The question is this. At what pressure does the density of TiRu (CsCl type) reach 8.636 g/cm³, within 0.010 g/cm³? We answer it with SevenNet-l3i5 calculations in SevenNet. Bear in mind that the runs are limited to 0, 2, 4 and 6 GPa.

A first calculation at 2 GPa gives 8.499 g/cm³. So far the value is too low. Since pressure raises the density, the search moves to 6 GPa. The result is 8.634 g/cm³. The result falls within the tolerance. No further runs are needed.